### Searching crystals of space group I-4 that contain selenium for a crystal with a given Debye temperature

The search covers 11 crystals of space group I-4 that contain selenium and stops at one whose Debye temperature is 261.22 K, within 4.00 K. Calculations use MACE-MPA-0 in MACE, one candidate per run. Already known for every candidate is the mean atomic mass, listed here:

\begin{tabular}{lr}
\hline
candidate & mean atomic mass (u) \\
\hline
AlCuHg2Se4 & 100.95 \\
BeCd4Se5 & 85.35 \\
VBeAg2Se4 & 73.95 \\
BeAg2SnSe4 & 82.42 \\
BaLiAgGeSe4 & 80.08 \\
AlGaAg2Se4 & 78.54 \\
AlCd2CuSe4 & 78.90 \\
ZnAg2SiSe4 & 78.14 \\
BeSeO4 & 25.33 \\
AlCdCuHgSe4 & 89.93 \\
Zn4BeSe5 & 66.54 \\
\hline
\end{tabular}

Earlier results for crystals of space group I-4 that contain selenium show that those with a higher mean atomic mass mostly have a lower Debye temperature. The search uses this to choose the next candidate.

The first candidate is BaLiAgGeSe4, with a Debye temperature of 192.27 K. The result is too low, so the next candidate has a lower mean atomic mass: VBeAg2Se4, with 73.95 u. It gives 199.96 K. The result lies below the target. Next is Zn4BeSe5, whose mean atomic mass of 66.54 u is lower, and the calculation gives 288.49 K. The search ends without a match. Based on the results so far and the rule that guided the search, the wanted crystal should have a mean atomic mass between 66.54 u and 73.95 u, but none of the untried candidates falls in this range. The closest result came from Zn4BeSe5, with 288.49 K.